Among 13 crystals that contain cadmium, one with a maximum zone-centre phonon frequency without LO shift of 198 cm⁻¹, within 8 cm⁻¹, is sought. Candidates are calculated one at a time with PET-MAD-S 1.6 in UPET.

The following values of volume per atom for the candidates come from earlier calculations.

| candidate | structure | volume per atom (Å³) |
|---|---|---|
| CaMg2CdS4 | Cm | 25.3 |
| Sr4CdHgGe2 | R-3m | 30.1 |
| HgCdSe2 | P3m1 | 29.3 |
| Ca4Li2CdHg | R-3m | 28.0 |
| Cd2SnPb2S5 | R3m | 23.6 |
| YCdPd | half-Heusler | 24.4 |
| CdPb2S3 | P-3m1 | 24.4 |
| MgCdS2 | P3m1 | 24.0 |
| CsCdIF2 | Pmmm | 26.6 |
| ZnCdTeSe | P3m1 | 28.7 |
| CdHgTeSe | R3m | 32.3 |
| Cd3Te2Se | P3m1 | 33.1 |
| CdAu2SiS4 | I-42m | 21.9 |

Within crystals that contain cadmium, volume per atom and maximum zone-centre phonon frequency without LO shift mostly move in opposite directions in earlier results, with a larger volume per atom giving a lower maximum zone-centre phonon frequency without LO shift. This guides which candidate comes next. The first calculation, for CsCdIF2, gives 340 cm⁻¹. Too high, so the search moves to a larger volume per atom. CdHgTeSe, at 32.3 Å³, gives 157 cm⁻¹. By a straight line through the last two results, the target lies at a volume per atom of roughly 31.0 Å³. Next is Sr4CdHgGe2 (30.1 Å³), with a result of 123 cm⁻¹. Sr4CdHgGe2 goes the wrong way, which shows that volume per atom is not all that matters. The search continues from here. Since the value is too low, Ca4Li2CdHg follows, with its smaller volume per atom of 28.0 Å³. The result is 264 cm⁻¹. That is too high, so a crystal with a larger volume per atom comes next: HgCdSe2, with 29.3 Å³. It gives 180 cm⁻¹. A straight line through the last two results puts the target at a volume per atom of about 29.0 Å³. Of those left, ZnCdTeSe comes nearest (28.7 Å³), and it gives 201 cm⁻¹. This crystal meets the target within the tolerance, which ends the search.